### Searching over biaxial strain in the (001) plane for a target minimum direct gap in TaTlCu2S4 (Ama2)

The task is to find the biaxial strain in the (001) plane at which TaTlCu2S4 (Ama2) has a minimum direct gap of 1.601 eV. A result within 0.020 eV counts. We use PBE in VASP. All structures had already been relaxed with PBEsol. The calculations here used those structures. The available settings are -2.4, -1.2, 0, +1.2 and +2.4 %. No values in between can be computed here.

First try: 0 %. This gives 1.708 eV. The result lies above the target. One run gives no direction, so we test -1.2 %. That gives 1.593 eV. This is close enough to the target of 1.601 eV. We stop here.